Out of 10 crystals of space group P2_1/c, we want the one with a mean nearest-neighbour distance of 1.796 Å within 0.020 Å. The mean nearest-neighbour distance comes from PBEsol calculations in VASP, done candidate by candidate.

The table below lists the mean atomic mass of each candidate, which is already known.

| candidate | mean atomic mass (u) |
|---|---|
| HfO2 | 70 |
| Ag3O4 | 55 |
| HfS2 | 81 |
| LiZnN | 29 |
| HfSe2 | 112 |
| Na2Be2O3 | 16 |
| Sr2TaInO6 | 57 |
| PbPS3 | 67 |
| RbAuCl4 | 71 |
| HfZn2SnO6 | 52 |

Earlier results tell us that for crystals of space group P2_1/c, the mean nearest-neighbour distance is mostly larger when the mean atomic mass is higher. That guides the choice here.

The first candidate is PbPS3. Its mean nearest-neighbour distance comes out as 2.219 Å.

To bring the value down we choose a lower mean atomic mass: LiZnN has 29 u and gives 1.950 Å.

Above target, so we go to Na2Be2O3, whose mean atomic mass is lower at 16 u. Result: 1.803 Å.

This is close enough to the target of 1.796 Å, and the search ends with this crystal after three runs.